Finding the biaxial strain in the (0001) plane that gives NbN (WC type) a chosen minimum optical phonon frequency

Aim: find the biaxial strain in the (0001) plane at which NbN (WC type) has a minimum optical phonon frequency of 510.32 cm⁻¹, within 1.00 cm⁻¹. Method: PBE, run in CP2K. Calculations are limited to -2.4, -1.6, -0.8 and 0 %.

The search begins at -2.4 %, which gives 528.65 cm⁻¹.

Since the first run sat at the edge of the available settings and its value was too high, the remaining settings all lie on one side. Of these, -0.8 % is tried next and gives 510.86 cm⁻¹. This is close enough, and the search ends.